At which thickness of a hydrogen-capped film with (100) faces does the ionisation energy of Si3Sn (Pmn2_1) come to 4.93 eV, within 0.02 eV? This is determined by calculations with r2SCAN in GPAW. No settings other than 4, 6, 8.1 and 10.1 Å can be run.

Run 1 at 8.1 Å: 4.82 eV. This is too low, and the direction is not yet known. A second run at 6 Å gives 4.93 eV. That meets the target of 4.93 eV within the set tolerance, so no further runs are needed.